Using PBE in VASP, we search for the share of Al replaced by Si at which the lattice parameter a of ScAlN2 (P3m1) equals 3.299 Å within 0.002 Å. The available settings are limited to 0, 11.11, 16.67 and 25 %.

Starting at 0 % gives 3.340 Å. Result of the first run: too high, at the end of the range of settings. The search therefore continues on the one remaining side, with 11.11 %, which gives 3.313 Å. The last two runs, joined by a straight line, point to about 16.9 %. The nearest setting available is 16.67 %, which gives 3.299 Å. This is close enough to the target, and the search ends after three runs.